Minimum direct gap of WMoSe2S2 (single layer) as a function of biaxial strain in its plane

The aim is to find the biaxial strain in its plane at which the minimum direct gap of WMoSe2S2 (single layer) reaches 2.38 eV, within 0.02 eV. This is determined by calculations with HSE06 in VASP 6.6.1. The geometries were taken from an earlier relaxation carried out with PBEsol. Runs can be carried out at -0.8, 0, +0.8 and +1.6 % only.

Starting at 0 %, the value obtained is 2.29 eV. This is too low. Since a single run does not show in which direction to move, a second run is made at +0.8 %, giving 2.17 eV. A linear estimate based on the last two results places the target near -0.60 %. The run is made at the closest available setting, -0.8 %, and yields 2.37 eV. This value agrees with the target of 2.38 eV within the tolerance, so no further run is required.